Among 9 crystals of space group Pmm2, one with a maximum zone-centre phonon frequency without LO shift of 675 cm⁻¹ is sought. The tolerance is 20 cm⁻¹. Calculations run one by one with UPET and PET-OMat-S. The following table shows the mean nearest-neighbour distance for each candidate. The values come from earlier calculations.

| candidate | mean nearest-neighbour distance (Å) |
|---|---|
| Fe3Co4Ni5 | 2.48 |
| Ta3Nb3Sb2 | 2.73 |
| Al4In4Sb5As3 | 2.66 |
| Al4NiCu2Pt | 2.56 |
| Hf2TiVO8 | 1.98 |
| Mn3NiPdPt | 2.63 |
| Al3Ni3Ru2 | 2.49 |
| Hf2MoGeO8 | 2.02 |
| MgAlB2C2 | 1.86 |

Among crystals of space group Pmm2, a larger mean nearest-neighbour distance mostly goes with a lower maximum zone-centre phonon frequency without LO shift. This rule comes from earlier results. It is used to pick the next candidate.

The calculation for Al4NiCu2Pt comes first. Its maximum zone-centre phonon frequency without LO shift is 328 cm⁻¹. A result that is too low calls for a smaller mean nearest-neighbour distance. The candidate Hf2MoGeO8 has 2.02 Å. It yields 695 cm⁻¹. This crystal meets the target of 675 cm⁻¹. The search ends here.